Problem: determine the strain along [1-100] under uniaxial stress that gives FeSbO3 (R3m) a volume per atom of 11.31 Å³ ± 0.01 Å³. Method: LDA, as run in VASP 6.6.1. Only the settings 0, +1.5, +3 and +4.5 % can be computed.

At 0 %, the starting point, the result is 11.20 Å³.
Result so far: too low. Physical basis for the next step: stretching a crystal usually gives it more volume. Next setting: +3 %, giving 11.31 Å³.
The target is reached within the tolerance after two runs, and the search ends here.